## Minimum direct gap of YAlO3 (R32) as a function of biaxial strain in the (0001) plane

The aim is to find the biaxial strain in the (0001) plane at which the minimum direct gap of YAlO3 (R32) equals 5.08 eV to within 0.05 eV. Calculations were performed with MS2 in GPAW. Atomic positions and cell parameters were taken from earlier relaxations with r2SCAN. Within this data set, the setting takes the values -2, -1, 0, +1 and +2 % only.

The search starts at 0 %, with a result of 4.62 eV. Since the result falls short of the target and one run does not indicate the direction, a second calculation was made at +2 %. It yields 4.13 eV. The last two results, connected by a straight line, meet the target at about -1.9 %. At -2 %, the closest available setting, the result is 5.10 eV. This value lies within the tolerance of the target, and the search stops here.